At which biaxial strain in the plane normal to [001] does the volume per atom of YB2C2 (P4/mbm) come to 10.26 Å³, within 0.02 Å³? This was determined from PBEsol calculations in the unnamed code. Only the settings -1.03, -0.28, 0 and +1.87 % are accessible in the present set of runs.

Starting from 0 %, we obtain 9.95 Å³.

At this stage the result was too low. It is known that stretching a crystal usually gives it more volume, so +1.87 % was chosen next, giving 10.26 Å³.

The result agrees with the target of 10.26 Å³ within the tolerance, so the search stopped here.